Search log for BaTiO3 (P4mm): which biaxial strain in the (001) plane gives an in-plane stress of 1.89 GPa, with a tolerance of 0.30 GPa? Each point is a PW91 calculation in SIESTA. Of all possible settings, only -1, -0.5, +0.5 and +1 % can be used in a run.

First run at +1 %: 2.76 GPa.
Current result is too high, and more stretching needs more tensile stress. That points to +0.5 %, which comes out at 1.40 GPa.
Closing this search with no hit. Best result is 1.40 GPa from +0.5 %. The target, 1.89 GPa, falls between the results for the adjacent settings +0.5 % and +1 %, and a straight line between them would reach it near +0.68 %.